A volume per atom of 25.78 Å³, within 0.70 Å³, is the target for a search among 12 crystals of four elements. Each candidate is calculated in turn with r2SCAN+D3(BJ) in the unnamed code.

The table below lists the known mean atomic mass of each candidate.

```
candidate,mean atomic mass (u)
ScGaTeSe2 (R3m),80
Y2Bi2AsCl (P3m1),118
Zn2SiSnO6 (R3),37
Sr2MgMoO6 (I4/m),39
LaZr2CuO6 (P4/mmm),48
As4Te4SeS (P2/m),92
Sr3LiNbO6 (R-3c),42
NaTi2HO5 (Cm),22
BaCaW2S8 (I-4),67
NaScZn4N4 (P2/m),39
LaHf2CuO6 (P4/mmm),66
MgZnHgTe3 (Imm2),112
```

For crystals of four elements, earlier results indicate that the volume per atom is mostly larger where the mean atomic mass is higher. Candidates are chosen accordingly.

1. A value of 11.14 Å³ is calculated for the first candidate, NaTi2HO5.
2. With the result too low, ScGaTeSe2 is calculated next, as its mean atomic mass of 80 u is higher. The value obtained is 24.41 Å³.
3. By linear estimate, the target corresponds to a mean atomic mass of about 86 u. The next candidate is therefore As4Te4SeS, whose mean atomic mass is 92 u. It gives 26.01 Å³.

The crystal sought is thereby found, and no further candidates are examined.